**Searching among crystals that contain carbon for a chosen mean nearest-neighbour distance**

Which of these 10 crystals that contain carbon has a mean nearest-neighbour distance of 1.896 Å, within 0.040 Å? To find out, we calculate the mean nearest-neighbour distance candidate by candidate, with PET-OMat-S+D3(BJ) in UPET. Each candidate comes with a known mean atomic mass, listed here.

| candidate | structure | mean atomic mass (u) |
|---|---|---|
| H15C14SO | P-1 | 7 |
| CO2 | Cmce | 15 |
| Te2C | rutile | 89 |
| GeC | P6_3/mmc | 42 |
| H3CF | P2_1/c | 7 |
| Ga4SeC2S | I-4 | 52 |
| Na2PdC2 | P-3m1 | 35 |
| GeSn2C3N8 | Pm | 33 |
| K4PbCS | R3m | 58 |
| HfSiC2 | P6_3mc | 58 |

Earlier results for crystals that contain carbon show that those with a higher mean atomic mass mostly have a larger mean nearest-neighbour distance. We use this to guide the choice of candidates. Our starting candidate is K4PbCS. Its mean nearest-neighbour distance turns out to be 2.810 Å. We are above the target, and a crystal with a lower mean atomic mass comes next: CO2, at 15 u. Its result is 1.175 Å. That lies below the target, so we look for a higher mean atomic mass. The choice is Ga4SeC2S, whose mean atomic mass is 52 u, and the result is 2.104 Å. The last two results give a linear estimate. The target should lie at a mean atomic mass of about 44 u. Among those left, GeC is closest at 42 u. It yields 1.861 Å. This is close enough to the target, so we have found the crystal in question.